## Screening crystals that contain gallium for a target volume per atom

Which of 12 crystals that contain gallium reaches a volume per atom of 9.586 Å³, within 0.900 Å³? To answer this, I computed the volume per atom of one candidate at a time with PET-MAD-S 1.6 in UPET.

The candidates and their known mean atomic masses are shown in the table below.

| candidate | structure | mean atomic mass (u) |
|---|---|---|
| Sc3Ga2N5 | C2/m | 34 |
| GaIn3P4 | Amm2 | 67 |
| ScGaO3 | R3c | 33 |
| Ti2Ga | P6_3/mmc | 55 |
| YGa2B3N6 | P3m1 | 29 |
| AlGaIn2Sb4 | R3m | 102 |
| GaIn2Sb3 | I-4m2 | 111 |
| YScAl3GaN6 | C2 | 31 |
| AlGa4As4N | R3m | 62 |
| GaIn2Te2Se | Immm | 106 |
| Ga3SbN2 | P3m1 | 60 |
| AlGa7Sb4As4 | P3m1 | 81 |

The choice of candidates was guided by earlier results for crystals that contain gallium, in which a higher mean atomic mass was mostly accompanied by a larger volume per atom.

I began with AlGa4As4N and found a volume per atom of 20.158 Å³. The value exceeds the target. I therefore chose a candidate with a lower mean atomic mass, namely YGa2B3N6 (29 u), and obtained 9.496 Å³. This agrees with 9.586 Å³ within the tolerance, so no further candidates needed to be examined.